Matching a wanted defect formation energy across arsenic interstitials

The task: find one of 10 arsenic interstitials whose defect formation energy is 1.5 eV, within 0.1 eV. We calculate candidates one by one with PBEsol in the unnamed code.

Earlier work gives us the maximum shift of a host atom for all candidates. The table collects them.

| candidate | crystal structure | defect | max. shift of a host atom (Å) |
|---|---|---|---|
| AlGa5As3P3 | Pm | As interstitial, cell of 25 atoms | 1.12 |
| Ti4As3 | I-43d | As interstitial, cell of 29 atoms | 0.80 |
| Nb8As3P5 | Cm | As interstitial, cell of 33 atoms | 1.93 |
| Ba2ZnAsN | P2_1/m | As interstitial, cell of 31 atoms | 1.71 |
| EuIn2As2 | P6_3/mmc | As interstitial, cell of 31 atoms | 2.13 |
| ScAs | rock salt | As interstitial, cell of 33 atoms | 0.28 |
| AlGa10InAs2P10 | P1 | As interstitial, cell of 25 atoms | 1.05 |
| InAs | zinc blende | As interstitial, cell of 33 atoms | 1.38 |
| Ni2SbAs | P-6m2 | As interstitial, cell of 33 atoms | 2.08 |
| Al4As3P | Amm2 | As interstitial, cell of 65 atoms | 1.11 |

Earlier data on arsenic interstitials show a trend. Those with a larger maximum shift of a host atom mostly have a lower defect formation energy. We let this trend guide the search.

1. First we calculate the As interstitial in InAs. We get 2.6 eV.
2. The result lies above the target. The next candidate needs a larger maximum shift of a host atom. We take the As interstitial in Ni2SbAs (2.08 Å) and get 2.9 eV.
3. Here the guide does not hold. The As interstitial in Ni2SbAs moves away from the target, so the maximum shift of a host atom is not the whole story. We go on. We need a lower value, so we move to a larger maximum shift of a host atom. The As interstitial in EuIn2As2 has 2.13 Å and gives 1.6 eV.

That matches the target of 1.5 eV, and we stop here after three runs.